Searching crystals that contain zinc for a chosen effective electron mass

Calculations with PBEsol in SIESTA 5.4.2 search 8 crystals that contain zinc for an effective electron mass of 0.837 mₑ, within 0.008 mₑ, one candidate at a time. Before these calculations, the crystal structures had been relaxed with r2SCAN.

The table below collects the minimum direct gap of every candidate, taken from earlier calculations.

\begin{tabular}{lrr}
\hline
candidate & structure & minimum direct gap (eV) \\
\hline
Zn2GeSnO6 & R3 & 1.991 \\
Zn7Se3S4 & R3m & 1.604 \\
MgZnO2 & P3m1 & 2.360 \\
Zn4HgTe5 & R3m & 0.504 \\
Zn4CdO5 & I-4m2 & 0.411 \\
ZnCd2S3 & Imm2 & 1.358 \\
Ba3Nb2ZnO9 & P-3m1 & 3.017 \\
Mg2Zn3O5 & Imm2 & 1.506 \\
\hline
\end{tabular}

Earlier results for crystals that contain zinc show that those with a larger minimum direct gap mostly have a larger effective electron mass, and this guides the choice of the next candidate.

For the first candidate, Zn4HgTe5, the calculation gives 0.055 mₑ.

The result falls short of the target. We turn to a crystal with a larger minimum direct gap, Ba3Nb2ZnO9 with 3.017 eV, and obtain 0.835 mₑ.

This matches the target of 0.837 mₑ, and the search stops after two runs.